Matching a prescribed band gap within a set of crystals that contain lutetium

Calculations with PBE in GPAW are used, one candidate at a time, to find which of 11 crystals that contain lutetium has a band gap of 4.1 eV to within 0.2 eV. All calculations start from structures relaxed earlier with PBEsol.

Each candidate's mean atomic mass is known in advance, as the following table shows.

```
candidate  structure  mean atomic mass (u)
LuTaO4          P2/c                 69.99
CsLuScAsC     P4_2mc                 87.95
Na2LuAgI6      Fm-3m                109.02
LuZrPt4        F-43m                174.42
LuYAl2O6       P-3m1                 41.38
Rb2LuAgI6      Fm-3m                121.52
LuAlO3          Imma                 49.99
LuMn4Al8      I4/mmm                 46.97
CsLuC2O6        C2/c                 42.79
La2LuYO6        P3m1                 63.77
Lu2CoIrC2       Pmmm                104.19
```

For crystals that contain lutetium, earlier results indicate that a higher mean atomic mass usually comes with a smaller band gap. The search uses this as a guide. First, LuAlO3 is calculated, giving a band gap of 4.6 eV. Since the value is too high, a crystal with a higher mean atomic mass is chosen next. This is La2LuYO6, with 63.77 u, and it gives 4.1 eV. With this result inside the tolerance, the search among crystals ends after two runs.